Here the question is which of 9 crystals of space group P3m1 reaches a density of 5.29 g/cm³, give or take 0.08 g/cm³. The density is computed for one candidate at a time, with PBE in GPAW. The mean atomic mass of each candidate is already known and is listed below.

```
candidate	mean atomic mass (u)
BaTlSiH	92.70
Zn2TeSe	84.33
Ga2BP3	40.53
Si3Ge2PbC2	57.59
Si4Ge5Sn2C	60.41
CdCu3Se2S2	65.64
Al3InB2N6	25.12
Al4SbAs2P	51.31
AlGa2SbAs2	73.01
```

For crystals of space group P3m1, earlier results suggest that the density is mostly higher where the mean atomic mass is higher. We use this as a guide.

1. We start with CdCu3Se2S2, which gives 5.12 g/cm³.
2. The result lies below the target, so we pick AlGa2SbAs2, whose mean atomic mass of 73.01 u is higher. Its result is 4.66 g/cm³.
3. Contrary to the rule of thumb, AlGa2SbAs2 takes us away from the target. More than the mean atomic mass is at play, so the search continues. Since the result is below the target, the next candidate should have a higher mean atomic mass. We choose Zn2TeSe (84.33 u), which gives 5.30 g/cm³.

This matches the target of 5.29 g/cm³ within the tolerance, so this crystal is the one we were looking for, found after three runs.